This search looks for a crystal with a Debye temperature of 196.5 K, within 6.0 K, among 11 crystals of four elements. Each candidate is calculated separately with PET-MAD-S 1.6 as implemented in UPET 0.3.1. The table below lists the mean nearest-neighbour distance of each candidate, taken from earlier calculations.

```
candidate,structure,mean nearest-neighbour distance (Å)
LaCd2Ru2B,P4/mmm,2.4638
NbWMoSi6,Fmm2,2.6082
Mg2GeSnP4,I-4,2.4141
AlInSbP,Pmm2,2.5264
SrTl2PbI6,C2/m,3.2975
GeSnTeSe,R3m,2.8285
Sn3PbSeS3,P4/mmm,2.9589
CuAgRhIr,P3m1,2.6548
Zn3Sb2S2Cl8,C2/m,2.4575
ZnIrRuSn,P4mm,2.6599
Sn4Te3SeS4,R3m,2.6946
```

For crystals of four elements, earlier results indicate that the Debye temperature is mostly lower where the mean nearest-neighbour distance is larger. This trend is used to select the next candidate. The first calculation, for LaCd2Ru2B, gives 317.6 K. As the result lies above the target, Sn4Te3SeS4 is chosen next for its larger mean nearest-neighbour distance of 2.6946 Å. It yields 194.3 K. The value is within the tolerance of the target, so this is the crystal that was looked for, and two runs were needed.